Among 12 crystals of the NiAs type, we seek one with a Fermi velocity of 7.3 ×10⁵ m/s to within 0.2 ×10⁵ m/s, calculating the Fermi velocity with r2SCAN in the unnamed code for one candidate at a time.

The table below lists the previously known mean atomic mass of each candidate.

| candidate | mean atomic mass (u) |
|---|---|
| CoS | 45.5 |
| RhTe | 115.3 |
| MoP | 63.5 |
| PdPb | 156.8 |
| CdAs | 93.7 |
| LuS | 103.5 |
| VS | 41.5 |
| TiS | 40.0 |
| NbRh | 97.9 |
| CoAs | 66.9 |
| ScSe | 62.0 |
| ZrAs | 83.1 |

Earlier results for crystals of the NiAs type indicate that those with a higher mean atomic mass mostly also have a higher Fermi velocity, and this trend guides the choice of candidates. For the first candidate, CoAs, the calculated Fermi velocity is 5.1 ×10⁵ m/s. Since the result lies below the target, the next candidate should have a higher mean atomic mass. The choice is RhTe (115.3 u), giving 5.6 ×10⁵ m/s. As this falls short of the target, a crystal with a higher mean atomic mass is chosen next: PdPb, with 156.8 u, which gives 8.2 ×10⁵ m/s. On the basis of the results obtained and the rule guiding the search, the sought crystal is expected to have a mean atomic mass between 115.3 u and 156.8 u. None of the remaining untested candidates falls within this interval, and the search therefore ends without a match after three runs. The closest result was obtained for PdPb, at 8.2 ×10⁵ m/s.